From 16 crystals that contain niobium, a crystal with a transverse speed of sound of 2.00 km/s, within 0.09 km/s, was sought. Each candidate was calculated individually with MACE-MPA-0 in MACE. The table below gives the volume per atom for each candidate, as obtained in previous calculations.

| candidate | structure | volume per atom (Å³) |
|---|---|---|
| Ti5NbN6 | P-3m1 | 9.7 |
| NbAlNiRu | P4mm | 14.3 |
| NbMo3C2N2 | P3m1 | 10.5 |
| TaNbP2 | Pc | 15.5 |
| TaNbAl2O8 | P2 | 10.4 |
| NbAlTe2 | P-3m1 | 24.2 |
| ZrNb3 | P2/m | 19.4 |
| LaNbAlPbO6 | F-43m | 12.4 |
| LuYTaNbO8 | P2 | 12.4 |
| TiNbP2 | Imm2 | 15.3 |
| NbO | Pm-3m | 12.8 |
| NbMo | Cmme | 16.9 |
| NbAs2 | I4/mmm | 16.9 |
| SrNbRu2Si2 | P4mm | 19.9 |
| TaNbN | P31m | 13.7 |
| HfNbO4 | R-3m | 10.8 |

Candidates were selected using the trend found earlier for crystals that contain niobium: a larger volume per atom mostly came with a lower transverse speed of sound.

Starting with Ti5NbN6, we obtained 5.13 km/s.

The value was above the target. A crystal with a larger volume per atom, NbAlTe2 at 24.2 Å³, was calculated next and yielded 1.98 km/s.

This value agreed with the target of 2.00 km/s within the tolerance, and the crystal was taken as the one sought.